Target: an effective hole mass of 2.3 mₑ, within 0.1 mₑ. Candidates: 9 crystals that contain sulfur. Each is calculated in turn with r2SCAN in VASP. Structures were relaxed with HSE06+D3 before these calculations. The table below gives the band gap of every candidate. These values come from earlier calculations.

\begin{tabular}{lr}
\hline
candidate & band gap (eV) \\
\hline
H4CSN2 (P-42\_1m) & 4.057 \\
Bi3Sb3Te3Se4S2 (P1) & 0.913 \\
CS2 (Pbcn) & 3.389 \\
SO2 (Aea2) & 3.220 \\
WS2 (R3m) & 1.279 \\
Bi6Te3Se4S2 (P-1) & 1.292 \\
H3C4S3N (P2\_1/c) & 0.812 \\
Bi2TeSeS (C2/m) & 0.636 \\
Sb6Te3Se4S2 (P-1) & 0.893 \\
\hline
\end{tabular}

Trend for crystals that contain sulfur: larger band gap, mostly larger effective hole mass. Used to guide the search.

1. The first candidate is Bi6Te3Se4S2. Its effective hole mass is 0.7 mₑ.
2. Below the target. A larger band gap is needed, so H4CSN2 comes next, with 4.057 eV. Its result is 2.3 mₑ.

That matches 2.3 mₑ. Search done after two runs.